The minimum direct gap of GaS (single layer) is to be brought to 2.259 eV (tolerance 0.070 eV) by varying the biaxial strain in its plane. Each run uses PBEsol in GPAW. The calculations can be done at -3, -1.5, 0, +1.5 and +3 % and at no other settings.

First run at 0 %: 2.597 eV. Above target. To find the direction, a second run at −1.5 %: 2.992 eV.

From a linear estimate through the last two points, the target lies at about +1.3 %. The nearest setting available is +1.5 %, which gives 2.219 eV. That meets the target 2.259 eV within tolerance. Search stopped after three runs.